# Searching crystals with the fluorite structure for a target Young's modulus

The task is to find which of 11 crystals with the fluorite structure has a Young's modulus of 243.1 GPa, within 8.0 GPa. The Young's modulus is computed with SevenNet-0 in SevenNet, one candidate at a time.

The mean nearest-neighbour distances of the candidates, known from earlier calculations, are as follows:

```
candidate  mean nearest-neighbour distance (Å)
SrCl2                                   3.0532
CdF2                                    2.3743
CoRh2                                   2.4384
CaCl2                                   2.9243
CoGe2                                   2.4570
SnO2                                    2.2282
CaF2                                    2.3897
CoSi2                                   2.3222
BaF2                                    2.7169
HfO2                                    2.1975
NiSi2                                   2.3544
```

We rely on a trend seen earlier for crystals with the fluorite structure: where the mean nearest-neighbour distance is larger, the Young's modulus is mostly lower. This helps decide which candidate comes next.

1. Run 1: CoRh2, giving 63.1 GPa.
2. To bring the value up toward the target, we try a smaller mean nearest-neighbour distance. HfO2, at 2.1975 Å, gives 276.3 GPa.
3. The last two results, joined by a straight line, indicate a mean nearest-neighbour distance of about 2.2350 Å. The next candidate is therefore SnO2, whose mean nearest-neighbour distance of 2.2282 Å is closest, and the calculation gives 159.6 GPa.

Based on the results so far and the rule used to guide the search, the crystal we want should have a mean nearest-neighbour distance between 2.1975 Å and 2.2282 Å. None of the remaining untried candidates falls in that range. The closest result was that of HfO2, at 276.3 GPa.